Which pressure gives AlNi (CsCl type) a Fermi velocity of 7.68 ×10⁵ m/s? We accept results within 0.01 ×10⁵ m/s. The calculations use VASP with r2SCAN. We can only run the calculation at 0, 2.5, 5 and 7.5 GPa. No other settings are available.

The first setting is 0 GPa. It gives 7.55 ×10⁵ m/s. We started at an extreme setting. The value there is too low. This leaves settings on one side only. Next comes 2.5 GPa, with a result of 7.61 ×10⁵ m/s. A linear estimate puts the target at about 5.4 GPa. We choose the nearest setting, 5 GPa. The run gives 7.66 ×10⁵ m/s. We moved the right way but not far enough. At 7.5 GPa we get 7.71 ×10⁵ m/s. The search ends without a match. The settings 5 GPa and 7.5 GPa are next to each other, and 7.68 ×10⁵ m/s lies between their results. Both miss the tolerance. 5 GPa comes closest, at 7.66 ×10⁵ m/s. Linear interpolation between the two gives about 6.0 GPa.